The question is at which strain along [0001] under uniaxial stress the transverse strain of CoPdO2 (R-3m) reaches −0.29 %, within 0.07 %. I answer it with PBEsol calculations in VASP. Only the following settings can be run: -2, -1, +1 and +2 %.

The first run, at −1 %, gives 0.35 %. Status: the value is too high. From physics, a crystal that is stretched in one direction usually shrinks across it. I therefore ran +1 % next, which returned −0.32 %. This meets the target: at +1 % the result is −0.32 %. The search took two runs.